The pressure at which the mean nearest-neighbour distance of GaMo3 (Pm-3n) reaches 2.5227 Å, within 0.0008 Å, is determined from calculations with PET-OMAD-S in UPET 0.3.1. The settings accessible to the calculations are restricted to 0, 1.5, 3 and 4.5 GPa.

The initial run is performed at 0 GPa and gives 2.5277 Å. The last value was found to be too high. This points to the side of 1.5 GPa, because pressure usually brings the atoms closer together, and a value of 2.5222 Å was obtained with that setting. This result meets the target within the tolerance. The search was accordingly concluded, two runs having been made in all. By interpolating between the calculated points, a setting of about 1.36 GPa is estimated for a value of exactly 2.5227 Å.